Tuning the maximum zone-centre phonon frequency without LO shift of AlInAs2 (P-4m2) through the biaxial strain in the (001) plane

For AlInAs2 (P-4m2), we search for the biaxial strain in the (001) plane that gives a maximum zone-centre phonon frequency without LO shift of 325 cm⁻¹, within 1 cm⁻¹, using PBE as implemented in VASP. We compute this quantity only at 0, +1, +2 and +3 %.

At 0 %, the calculation yields 337 cm⁻¹. Because the first run sits at an extreme setting and its value exceeds the target, every remaining candidate lies on one side. The next run uses +1 % and yields 331 cm⁻¹. From a linear estimate, the target lies at about +2.0 %. The nearest setting we can use is +2 %, and it yields 325 cm⁻¹. With this value inside the tolerance around the target of 325 cm⁻¹, the search concludes.

For reference, the table below gives each run in chronological order.

| strain (%) | max. phonon at Γ, no LO shift (cm⁻¹) |
|---|---|
| 0 | 337 |
| 1 | 331 |
| 2 | 325 |